For CoNi3Si8 (Pm-3m), the biaxial strain in the (001) plane is sought at which the in-plane stress equals -1.69 GPa within a tolerance of 0.30 GPa. The calculations use PBEsol in VASP. At settings other than -1.5, -0.75, +0.75 and +1.5 %, no runs could be done.

The first run, at +0.75 %, gives 1.74 GPa. It is known that more stretching needs more tensile stress. With the current value too high, the search therefore moves to -0.75 %, where the result is -1.64 GPa. This result is close enough to the target of -1.69 GPa, so the search stops here, after two runs in total.